We looked for the strain along [11-20] under uniaxial stress that brings the mean nearest-neighbour distance of BaPbS2 (R-3m) to 3.0296 Å (tolerance 0.0010 Å), calculating with PBEsol in VASP. We can carry out calculations at -3, -2, -1 and 0 %, and at no other settings.

Starting at 0 %, we obtain 3.0437 Å.

The value so far is too high. Since stretching a crystal usually moves its atoms apart, the next run uses −2 %, which gives 3.0301 Å. This is close enough to 3.0296 Å, and the search ends after two runs.